At which pressure does the lattice parameter b of Si2GeO6 (C222) reach 8.862 Å, within 0.020 Å? Calculations with PBE in GPAW 26.7.0 answer this. The calculations are limited to 0, 2, 4, 6 and 8 GPa.

At 0 GPa, the starting value is 9.141 Å. Because pressure usually shortens the lattice parameters, a result that is too high points to 4 GPa. That run gives 8.965 Å. A linear estimate from the last two runs puts the target at about 6.3 GPa, so we run the closest setting, 6 GPa, and get 8.864 Å. That is within tolerance, so no further run is needed. The search took three runs.